### The longitudinal speed of sound of crystals with the rock-salt structure: a search for a given value

Calculations with PET-OMAD-S in UPET 0.3.1 are performed on one candidate at a time to find which of 13 crystals with the rock-salt structure has a longitudinal speed of sound of 7.175 km/s, within 0.200 km/s.

Known values of the mean atomic mass for the candidates are collected in the following table.

| candidate | mean atomic mass (u) |
|---|---|
| YSe | 84 |
| SiGe | 50 |
| KI | 83 |
| TiP | 39 |
| BaSe | 108 |
| ScSb | 83 |
| ScSe | 62 |
| YAs | 82 |
| TiC | 30 |
| KCl | 37 |
| SiC | 20 |
| MgO | 20 |
| LaSe | 109 |

For crystals with the rock-salt structure, it is known from earlier results that the longitudinal speed of sound is mostly lower where the mean atomic mass is higher. This relation served as a guide in the search. The first crystal examined is YAs, and its longitudinal speed of sound is 5.142 km/s. The result lies below the target. Accordingly, ScSe, whose mean atomic mass of 62 u is lower, is calculated next and gives 5.375 km/s. To raise the result, a crystal with a lower mean atomic mass is selected: TiP (39 u). Its calculation yields 7.496 km/s. To lower the result, a crystal with a higher mean atomic mass is selected: SiGe (50 u). Its calculation yields 5.391 km/s. After four runs, the search was concluded without a match. A mean atomic mass between 39 u and 50 u is indicated for the sought crystal by the guiding rule and the data collected, but no untried candidate lies within that range. The nearest result was that of TiP, 7.496 km/s.